Which of the crystals that contain thallium has the wanted band gap

The question is which of 12 crystals that contain thallium has a band gap of 5.3 eV to within 0.2 eV. The band gap is obtained candidate by candidate from PBE0@PBE calculations in GPAW 26.7.0. Before these calculations, the structures were relaxed with PBEsol, which is not the method used for the values themselves.

The following list gives the known mean atomic mass for all candidates.

| candidate | structure | mean atomic mass (u) |
|---|---|---|
| InTlS2 | P6_3/mmc | 96 |
| TlBiI4 | Cmmm | 153 |
| Y2Tl2Te3S | Cm | 125 |
| YTlS2 | R-3m | 89 |
| Ga3InTl2P6 | P-4m2 | 77 |
| Tl4SnS4 | P-43m | 118 |
| Zr2InTlO6 | Amm2 | 60 |
| InTl2BiF6 | Fm-3m | 85 |
| YTlTe2 | R-3m | 137 |
| RbMg2TlF6 | P4/mmm | 45 |
| YTlTeS | C2/m | 113 |
| TlPbI2Br | P4/mmm | 149 |

Within crystals that contain thallium, those with a higher mean atomic mass have in earlier results mostly shown a smaller band gap, so the mean atomic mass serves as a guide when choosing among the candidates.

We start with Tl4SnS4 and obtain a band gap of 2.3 eV.

Since the result is below the target, we turn to a crystal with a lower mean atomic mass, namely Zr2InTlO6 (60 u). It gives 4.7 eV.

Taking the last two results as points on a straight line places the target at a mean atomic mass near 46 u. With 45 u, RbMg2TlF6 is the nearest remaining candidate. It gives 6.6 eV.

After three runs, the search stops without finding the crystal it was meant to find. The rule behind the search and the values obtained so far place the wanted mean atomic mass between 45 u and 60 u, but no remaining candidate has a mean atomic mass in that range. Of the crystals computed, Zr2InTlO6 came closest, with 4.7 eV.